Our aim is a density of 4.29 g/cm³ for AlGa2As2P (P3m1), within 0.01 g/cm³, by choosing the biaxial strain in the (11-20) plane. We find the right setting through GFN1-xTB calculations done with tblite. Only the following settings can be computed: -1.5, -0.75, 0, +0.75 and +1.5 %.

Our starting point is 0 %. There the result is 4.21 g/cm³.

We know that stretching a crystal usually lowers its density. With the current value too low, this points to -1.5 % as the next setting, and the run there gives 4.29 g/cm³. That lies close enough to the target of 4.29 g/cm³, and the search is complete after two runs.